Calculations with PBEsol in VASP are used to find, among 15 crystals with the hcp structure, one whose maximum zone-centre phonon frequency without LO shift is 53 cm⁻¹ within 9 cm⁻¹. Candidates are taken one at a time. Earlier calculations provide the bulk modulus of every candidate, as listed in the following table.

```
candidate	bulk modulus (GPa)
K	3.75
Rb	2.97
Ti	118.59
Sr	12.02
Be	124.15
Sn	55.28
Pd	202.46
Au	174.04
Ir	387.80
Sc	57.51
Os	444.08
Re	402.32
Ru	350.92
Ni	226.79
Lu	50.97
```

In earlier results for crystals with the hcp structure, a higher maximum zone-centre phonon frequency without LO shift was mostly found where the bulk modulus was higher. This relation, limited to crystals with the hcp structure, is used to select candidates.

For Sn, the first candidate, the maximum zone-centre phonon frequency without LO shift comes out at 109 cm⁻¹. The result is above the target, which points to a crystal with a lower bulk modulus. K, whose bulk modulus is 3.75 GPa, gives 77 cm⁻¹. The value is too high. A crystal with a lower bulk modulus is taken next, Rb (2.97 GPa), and gives 48 cm⁻¹. The search therefore ends here, after three runs, with this crystal as the answer.